Using HSEsol in VASP 6.6.1, we calculate the minimum direct gap of 14 crystals that contain tin one at a time until one comes to 2.0 eV, within 0.1 eV. The crystal structures had been relaxed with PBE+D3(BJ) before these calculations. The mean atomic mass of each candidate is already known and is listed below.

```
candidate  structure  mean atomic mass (u)
SnSe2         P6_3mc                  92.2
SnS2           I-42d                  60.9
Sn3Se4S2          Cm                  81.8
SiSnS4         P-4m2                  45.8
SnS2       CdI2 type                  60.9
GeSn3Se8       P-3m1                  88.4
SnO2          P6_3mc                  50.2
Sn4Se3S5          Cm                  72.7
SnSeS         P2_1/m                  76.6
Sn3PbO4         Amm2                  78.4
MgZnSn2O4     P4/nmm                  48.9
SnSeS           C2/m                  76.6
HfSnSe4        P-3m1                 102.2
Sn4SeS7           Pm                  64.9
```

Previous results for crystals that contain tin point to a simple trend, in which those with a higher mean atomic mass mostly have a smaller minimum direct gap. The choice of candidates follows this trend.

The first candidate is SnO2, and its minimum direct gap comes out as 3.1 eV. That is too high, so next comes a crystal with a higher mean atomic mass: Sn3PbO4, whose mean atomic mass is 78.4 u. It gives 2.3 eV. A straight line through the last two results puts the target at a mean atomic mass of about 89.0 u. Of the candidates left, GeSn3Se8 comes nearest (88.4 u), and it gives 0.9 eV. A linear estimate from the last two results places the target near a mean atomic mass of 80.5 u. The closest remaining candidate is Sn3Se4S2, at 81.8 u, which gives 1.3 eV. No untried candidate has a mean atomic mass between 78.4 u and 81.8 u, which is where the results so far and the search rule place the wanted crystal. The search therefore closes here, after four runs, with Sn3PbO4's 2.3 eV as the closest result.